This search fixes the biaxial strain in the (001) plane for which Al2InP3 (Cmc2_1) reaches a minimum direct gap of 2.14 eV, give or take 0.01 eV. Calculations: PBE, VASP 6.6.1. The setup allows runs at -2.25, -1.5, -0.75 and 0 % and at no other settings.

Starting point 0 %. Result: 1.88 eV. The first run uses a setting at the edge of the range and falls short. With settings left on one side only, the search moves to -1.5 %, which yields 2.10 eV. We continue in the same direction, to -2.25 %, since the last step falls short. Result: 2.14 eV. This meets the target of 2.14 eV, so no further runs are needed.